At which biaxial strain in the (0001) plane does the volume per atom of ReW2O9 (P-3m1) come to 13.915 Å³, within 0.010 Å³? To answer this, PBEsol calculations are run in VASP at several settings. Calculations are possible at 0, +0.8, +1.6 and +2.4 %. Settings in between these values are not covered.

The search starts at +0.8 %, where the result is 13.742 Å³. The current result is too low. Since stretching a crystal usually gives it more volume, the next setting is chosen on the side that corrects this, which is +1.6 %. It gives 13.826 Å³.

A linear estimate from the last two results places the target near +2.45 %. The next run is therefore at +2.4 %, the closest setting available, and it gives 13.909 Å³. This result is within the tolerance, so the search ends here.

The table below lists every run described above, in the order in which it was made.

| strain (%) | volume per atom (Å³) |
|---|---|
| 0.8 | 13.742 |
| 1.6 | 13.826 |
| 2.4 | 13.909 |